The biaxial strain in the (100) plane that gives SnO2 (rutile) a chosen band gap

The target is a band gap of 1.210 eV for SnO2 (rutile), within 0.010 eV. The setting to vary is biaxial strain in the (100) plane. Each run uses LDA in GPAW 26.7.0. A separate method was used for the structures. They were relaxed with HSE06 first. The settings at which a calculation may be performed are restricted to -2.25, -1.5, -0.75 and 0 %.

The search begins at -2.25 %. There the value is 1.317 eV.
The first value was too high. It came from a setting at the end of the range. Every other setting lies on the same side. We try -0.75 % and get 1.108 eV.
A linear estimate from the last two runs points to about -1.48 %. The run at -1.5 % is the nearest possible. Its value is 1.207 eV.
The target is 1.210 eV, and this is within the tolerance. We stop here.